Which pressure gives PdTe2 (CdI2 type) the right c-axis product of resistivity and mean free path

We want to find the pressure at which PdTe2 (CdI2 type) has a c-axis product of resistivity and mean free path of 14.413 ×10⁻¹⁶ Ω m², give or take 0.200 ×10⁻¹⁶ Ω m². To get there, we run PBE in VASP. We can only run it at 0, 1.5, 3 and 6 GPa, so those are the settings to pick from.

Starting at 0 GPa, we get 16.161 ×10⁻¹⁶ Ω m². Here the first run already used the outermost setting and landed too high. With only one side left to try, we take 3 GPa, and the result is 13.528 ×10⁻¹⁶ Ω m². A straight line through the last two runs hits the target at about 2.0 GPa. The nearest setting we can use is 1.5 GPa, which gives 14.491 ×10⁻¹⁶ Ω m². This result meets the target within the tolerance, and with three runs made, we're finished.